The share of Se replaced by S at which the band gap of GaSe (single layer) reaches 2.181 eV, within 0.030 eV, was determined from PBE calculations performed with VASP 6.6.1. Runs can be performed only at the settings 0, 25, 50, 75 and 100 %, and no intermediate values are accessible.

A value of 2.404 eV resulted from the initial run at 100 %. The first run sat at the edge of the available settings and exceeded the target. The search therefore moved inward to 75 %, where the result was 2.201 eV. This is within the tolerance, and the search was therefore ended.